**Finding a crystal with a given density among crystals that contain hafnium**

We have 14 crystals that contain hafnium. We look for one with a density of 4.637 g/cm³, within 0.300 g/cm³. Each candidate is calculated separately with PBEsol, using VASP 6.6.1. The table lists the known mean atomic mass of each candidate.

| candidate | structure | mean atomic mass (u) |
|---|---|---|
| NaLaZrHfO6 | Cm | 52.76 |
| Hf2Ga3Au3 | Amm2 | 144.63 |
| HfSi2SnO8 | Immm | 40.11 |
| HfV2CN2 | I4/mmm | 53.40 |
| HfAg2PbO4 | P-6m2 | 83.18 |
| HfFeNO | R3m | 66.09 |
| Zr3Hf3AlGe | R-3 | 113.59 |
| Mg4HfSi2SnN8 | P1 | 35.17 |
| HfTi3N4 | Cmmm | 47.26 |
| Li2HfO3 | C2/c | 40.06 |
| ZrHf2C2N | P3m1 | 81.04 |
| SrCaHfSnO6 | F-43m | 52.09 |
| Hf3SnO8 | Amm2 | 65.18 |
| Hf6CN3 | Pm | 112.50 |

Earlier results for crystals that contain hafnium show that those with a higher mean atomic mass mostly have a higher density. We use this to choose the next candidate.

For HfV2CN2, the first candidate, we get 9.064 g/cm³.

Too high. We move to a lower mean atomic mass and choose Mg4HfSi2SnN8 (35.17 u). This gives 4.781 g/cm³.

So this is the crystal we wanted. The search took two runs.